At which share of Ta replaced by Nb does the lattice parameter c of Ta2O5 (Pmmn) reach 3.92 Å, within 0.01 Å? Calculations with MACE-MPA-0 in MACE 0.3.16 can answer this. Runs were possible at a fixed set of settings only. These were 25, 50, 75 and 100 %.

At 75 %, the calculation gives 4.00 Å. The result is above the target. We need a second point to learn the direction. At 50 %, we get 3.96 Å. Fitting a straight line to the last two runs gives about 25 %. So the next run is at 25 %. It gives 3.92 Å. The target is reached, and the search ends after three runs.